This record follows a search through 12 sulfur-doped crystals that contain nitrogen for a maximum gap near the Fermi level of 1.34 eV, within 0.10 eV. Each candidate is calculated in turn with PBEsol, using Quantum ESPRESSO. For each candidate, the distance to the site's neighbours from earlier calculations is as follows.

```
candidate  crystal structure                                                             defect  mean distance to neighbours (Å)
Hf3Ge3N8                  R3                                          S-doped, cell of 28 atoms                            2.413
ScIn5N6                   R3                                          S-doped, cell of 24 atoms                            2.532
Si5GeN8                  I-4                                          S-doped, cell of 28 atoms                            2.197
Sc3InN4                 R-3m                                          S-doped, cell of 32 atoms                            2.447
GaAl3N4                P-43m                                          S-doped, cell of 32 atoms                            2.253
BN                  wurtzite                                          S-doped, cell of 36 atoms                            1.801
Ge3N4                 P6_3/m                                          S-doped, cell of 28 atoms                            2.251
ZnSiN2                  P3m1                                          S-doped, cell of 36 atoms                            2.082
AlN                rock salt                                          S-doped, cell of 32 atoms                            2.233
ScGa2InN4                 Pm                                          S-doped, cell of 32 atoms                            2.436
Si3N4                  I-43d                                          S-doped, cell of 28 atoms                            2.125
GaInN2                  P3m1  S-doped, +1% biaxial strain in the (0001) plane, cell of 36 atoms                            2.383
```

For sulfur-doped crystals that contain nitrogen, earlier results suggest that a larger distance to the site's neighbours usually comes with a smaller maximum gap near the Fermi level, and the search follows this.

The search begins with S-doped BN, and the result is 3.97 eV. The value is too high, which points to a larger distance to the site's neighbours. The next choice, S-doped AlN at 2.233 Å, yields 3.15 eV. The result lies above the target, so the search moves to a larger distance to the site's neighbours. S-doped ScIn5N6, at 2.532 Å, gives 0.46 eV. Drawing a straight line through the last two results, we expect the target near a distance to the site's neighbours of 2.434 Å. S-doped ScGa2InN4, with 2.436 Å, is the nearest remaining candidate and gives 1.22 eV. From a linear estimate based on the last two results, the target should lie at a distance to the site's neighbours of roughly 2.421 Å. We take S-doped Hf3Ge3N8, whose distance to the site's neighbours of 2.413 Å is nearest, and get 1.42 eV. So this is the crystal that was looked for, and no further candidates need to be checked.